# The longitudinal speed of sound of crystals that contain hafnium: a targeted search

Which of 12 crystals that contain hafnium has a longitudinal speed of sound of 6.1 km/s, within 0.1 km/s? The longitudinal speed of sound was calculated for one candidate at a time with PET-OMAD-S in UPET 0.3.1. Earlier calculations provide the volume per atom for every candidate, as given in the following table.

| candidate | volume per atom (Å³) |
|---|---|
| Hf2CdAg (P4mm) | 19.858 |
| HfW2Si6 (C222) | 14.046 |
| ZrHfTi2S8 (C2/m) | 20.404 |
| HfCu4S4 (I-42m) | 17.635 |
| Zr2HfC2N (P3m1) | 12.270 |
| HfMoN (P3m1) | 13.358 |
| Zr3Hf2TiN6 (P3m1) | 11.248 |
| Hf2Cd (I4/mmm) | 20.948 |
| Hf3TiB8 (P6/mmm) | 9.435 |
| Hf3Ti2TaN6 (C2/m) | 10.584 |
| HfV4Si3 (I4/mcm) | 13.793 |
| HfTi2B6 (R-3m) | 8.896 |

In earlier results for crystals that contain hafnium, crystals with a larger volume per atom have mostly shown a lower longitudinal speed of sound. This observation is used to choose among the candidates.

1. Starting with Zr2HfC2N, the result is 7.0 km/s.
2. As the result exceeds the target, the search moves to a larger volume per atom. The next candidate, HfW2Si6 (14.046 Å³), yields 6.1 km/s.

This crystal meets the target within the tolerance and is the one sought.